**A target net spin moment per atom among crystals of space group Cmmm**

Let's search 10 crystals of space group Cmmm for one whose net spin moment per atom comes to 0.59 μB, within 0.05 μB, calculating one candidate at a time with LDA in GPAW 26.7.0. The table below lists the volume per atom of each candidate, known from earlier calculations.

```
candidate  volume per atom (Å³)
CoRu                       12.0
VFeO4                       8.9
VMnO4                       9.0
FeRh                       12.5
VCrO4                       9.2
CoPt3O6                    10.6
CrPt5                      14.2
MnMo                       12.8
CrCu5                      11.4
Mn2FePd3                   13.2
```

We can lean on earlier results here. For crystals of space group Cmmm, a larger volume per atom mostly comes with a larger net spin moment per atom.

The search opens with CoPt3O6, with a net spin moment per atom of 0.30 μB. Below the target. Next is CrCu5, whose volume per atom is larger at 11.4 Å³, giving 0.58 μB. That matches 0.59 μB, so the search ends here after two runs.